Target: a density of 7.083 g/cm³ (tolerance 0.010 g/cm³) for InSb (I-4m2), to be reached by adjusting the biaxial strain in the (001) plane. Method PBE+D3(BJ), code VASP. The available settings are -0.8, 0, +0.8 and +1.6 %, and runs at any other setting are not possible.

The first run, at 0 %, gives 7.278 g/cm³. Stretching a crystal usually lowers its density. With the value too high, +0.8 % is the next setting, and it yields 7.180 g/cm³. A straight line through the last two runs reaches the target at about +1.59 %. The nearest available setting is +1.6 %, which gives 7.083 g/cm³. This is within the tolerance, and the search ends after three runs.

The table lists every run above in the order of execution.

```
strain (%)  density (g/cm³)
0                     7.278
0.8                   7.180
1.6                   7.083
```